# Crystals of two elements: screening by minimum direct gap

Using LAK in VASP 6.6.1, candidates from 10 crystals of two elements are calculated one after the other until one has a minimum direct gap within 0.200 eV of 6.164 eV. Before these calculations, all crystal structures had been relaxed with PBEsol.

The mean atomic mass of each candidate is already known and is listed below.

| candidate | structure | mean atomic mass (u) |
|---|---|---|
| SiGe3 | P-4m2 | 61 |
| ScN | rock salt | 29 |
| BaCl2 | P-62m | 69 |
| AgP2 | P2_1/c | 57 |
| SiGe2 | P3m1 | 58 |
| SiO2 | Pna2_1 | 20 |
| ZnS | R3m | 49 |
| In2O3 | Pnma | 56 |
| SiO2 | P1 | 20 |
| Y2O3 | Ia-3 | 45 |

Among crystals of two elements, a higher mean atomic mass has mostly gone with a smaller minimum direct gap in earlier results, so the choice is made with that in mind.

The search starts with BaCl2, whose minimum direct gap comes out at 5.152 eV. With the value too low, SiGe3 comes next for its lower mean atomic mass of 61 u, and it gives 1.227 eV. Against expectation, SiGe3 lands further from the target. Clearly mean atomic mass is not the only factor, and the search continues. With the value too low, SiO2 (Pna2_1) comes next for its lower mean atomic mass of 20 u, and it gives 6.057 eV. Found it. This crystal meets the tolerance after three runs.